The question was which of these 10 crystals that contain silicon has a band gap of 2.28 eV, give or take 0.20 eV. I ran the candidates one by one with PBE0@PBE in GPAW. Before these runs, the structures were relaxed with a different method, PBEsol. The table lists the mean atomic mass of each candidate. These values were known beforehand.

```
candidate         mean atomic mass (u)
Si2GeO6 (C2)                        25
LiSiBO4 (I-4)                       16
K2Ag2SiGeO6 (C2)                    41
Hf2SiGeO8 (I-4)                     49
In2SiSnO7 (Cm)                      44
ZrSi2O6 (C2)                        27
MgSiSe3 (R-3)                       58
HfSi2GeO8 (Pm)                      36
ZrSiO4 (F-43m)                      31
Si3Ge2SnN8 (Pm)                     33
```

Among crystals that contain silicon, a higher mean atomic mass mostly goes with a smaller band gap. That guides the choice here.

The first run was for Hf2SiGeO8. It gave a band gap of 7.33 eV. The result was above the target. So I went to a higher mean atomic mass and chose MgSiSe3 (58 u). That gave 2.17 eV. This one fits, so I stopped here.